We look for a crystal among 13 crystals that contain indium with a minimum direct gap of 3.3 eV, to within 0.1 eV. Each run covers one candidate, with G0W0@PBEsol in VASP. All calculations use structures relaxed with PBEsol. Known mean atomic masses of the candidates:

\begin{tabular}{lrr}
\hline
candidate & structure & mean atomic mass (u) \\
\hline
YAl2InN4 & P3m1 & 39.2 \\
AlGa2InSb4 & Pm & 96.0 \\
Sc2AlInN4 & P4/mmm & 36.0 \\
YAl2InN4 & C2/m & 39.2 \\
AlInAs2 & R3m & 72.9 \\
GaInO3 & R3c & 46.5 \\
In2BN3 & P3m1 & 47.1 \\
AlIn3P4 & P-4m2 & 61.9 \\
YInN2 & R-3m & 57.9 \\
Al3InSb4 & P-43m & 85.4 \\
Al3InP4 & P-4m2 & 40.0 \\
AlGaIn2O6 & R3 & 42.2 \\
AlInCu2O4 & P2/m & 41.6 \\
\hline
\end{tabular}

For crystals that contain indium, earlier results link a higher mean atomic mass mostly to a smaller minimum direct gap. The next candidate is chosen accordingly.

We start with YInN2. Its minimum direct gap comes out as 2.6 eV.

Since the value is too low, we pick AlGaIn2O6, whose mean atomic mass is lower at 42.2 u. The result is 4.0 eV.

A linear estimate from the last two results places the target near a mean atomic mass of 50.1 u. The closest remaining candidate is In2BN3, at 47.1 u, which gives 0.9 eV.

This is too low, so next is a crystal with a lower mean atomic mass: GaInO3, with 46.5 u. It gives 3.2 eV.

This crystal fits the target within tolerance, so the search stops here.